# Selection among films with (110) faces by ionisation energy

The aim is to identify, among 11 films with (110) faces, a crystal whose ionisation energy is 6.11 eV within 0.08 eV. Candidates are calculated sequentially with PBE, using PySCF. The crystal structures had been relaxed beforehand with PBEsol. For each candidate, the band gap from earlier calculations is given in the following table.

| candidate | crystal structure | film | band gap (eV) |
|---|---|---|---|
| CdTe(110) | zinc blende | 9.3 Å | 1.563 |
| TiNiSn(110) | half-Heusler | 4.1 Å | 0.189 |
| AlP(110) | zinc blende | 3.9 Å | 2.317 |
| Pb3TeSeS(110) | I4mm | 9.3 Å | 0.727 |
| InP(110) | zinc blende | 4.2 Å | 1.789 |
| PbSe(110) | rock salt | 17.5 Å | 0.694 |
| ZnS(110) | zinc blende | 15.2 Å | 2.370 |
| GaSb(110) | zinc blende | 8.6 Å | 0.546 |
| CdSe(110) | zinc blende | 8.6 Å | 1.504 |
| In2BiP(110) | – | 8 Å, Bi at the surface | 0.170 |
| In2SbAs(110) | – | 9 Å, Sb at the surface | 0.651 |

Earlier results for films with (110) faces show that those with a larger band gap mostly have a higher ionisation energy. This guides the choice of candidates.

1. The search begins with CdTe(110), which gives 5.23 eV.
2. The result is too low. The next candidate therefore has a larger band gap: ZnS(110), at 2.370 eV, which gives 6.04 eV.

With this result the target of 6.11 eV is met within the tolerance, and the search among the crystals ends here.